This search covers 12 crystals of the CsCl type that contain cobalt. The goal is a volume per atom of 11.66 Å³, within 0.20 Å³. Each candidate is calculated in turn with MACE-MPA-0 in MACE.

Below is the mean atomic mass of each candidate, known before the search.

```
candidate,mean atomic mass (u)
TiCo,53
CoGe,66
MnCo,57
AlCo,43
HfCo,119
VCo,55
ZrCo,75
FeCo,57
CoNi,59
GaCo,64
CoSi,44
TaCo,120
```

Candidates are chosen with one trend in mind. In earlier results for crystals of the CsCl type that contain cobalt, those with a higher mean atomic mass mostly show a larger volume per atom.

1. The first crystal tried is TiCo, with a volume per atom of 13.27 Å³.
2. The result is above the target. The next candidate should have a lower mean atomic mass. That is AlCo, at 43 u, which gives 11.58 Å³.

The value for AlCo, 11.58 Å³, is within the tolerance. The search is complete.